# Searching crystals of space group C2 for a target Debye temperature

Among 17 crystals of space group C2, we search for one with a Debye temperature of 546 K within 20 K. Candidates are computed one by one using PBEsol in the unnamed code. For each candidate, the volume per atom from earlier calculations is shown below.

<table>
<tr><th>candidate</th><th>volume per atom (Å³)</th></tr>
<tr><td>Zn3Si2GeP6</td><td>19.0</td></tr>
<tr><td>CaMg5N4</td><td>12.9</td></tr>
<tr><td>Al3Ga2InSb4P2</td><td>26.6</td></tr>
<tr><td>Fe2TeSO8F2</td><td>12.9</td></tr>
<tr><td>AlGaP2Se8</td><td>24.8</td></tr>
<tr><td>Ga3As2PO12</td><td>13.5</td></tr>
<tr><td>MgGa2Te2Se2</td><td>28.2</td></tr>
<tr><td>YScSi2O7</td><td>12.1</td></tr>
<tr><td>Zn2Ge2SbP3</td><td>21.5</td></tr>
<tr><td>InCuSeS</td><td>22.4</td></tr>
<tr><td>Si5Sn7</td><td>28.0</td></tr>
<tr><td>Ga4Cu2P2Se3S</td><td>20.5</td></tr>
<tr><td>Mg2Si2As3P</td><td>22.6</td></tr>
<tr><td>LuScSi2O7</td><td>11.9</td></tr>
<tr><td>Mg2Si2AsP3</td><td>21.3</td></tr>
<tr><td>AlPSe2S2</td><td>23.8</td></tr>
<tr><td>AlGa2Ag3Se6</td><td>24.2</td></tr>
</table>

For crystals of space group C2, earlier results show that a larger volume per atom mostly goes with a lower Debye temperature. This trend guides the choice of the next candidate.

Starting with Mg2Si2As3P yields 343 K.

Since the value is too low, Ga3As2PO12 is tried next, having a smaller volume per atom of 13.5 Å³. It yields 330 K.

With Ga3As2PO12, the rule of thumb based on volume per atom fails, and the result moves away from the target. The search continues. Next is LuScSi2O7, whose volume per atom of 11.9 Å³ is smaller. Its result is 543 K.

With this, the crystal sought is found after three runs.